For Si11Ge3C2 (Cm), the share of Ge replaced by Sn is sought at which the mean nearest-neighbour distance equals 2.161 Å to within 0.002 Å. The calculations employ MACE-MPA-0 and were run in MACE 0.3.16. The available settings are limited to 0, 33.3, 66.7 and 100 %, and calculations at intermediate values are not possible.

The initial run was made at 66.7 % and produced 2.183 Å. As the value is too high and the direction of the dependence is not yet known, a second run followed at 33.3 %, with the result 2.171 Å. A linear estimate from the last two results places the target at about 5 %. The run was made at 0 %, the closest setting available, and yielded 2.160 Å. The target of 2.161 Å is thus reached at 0 %, where the value is 2.160 Å.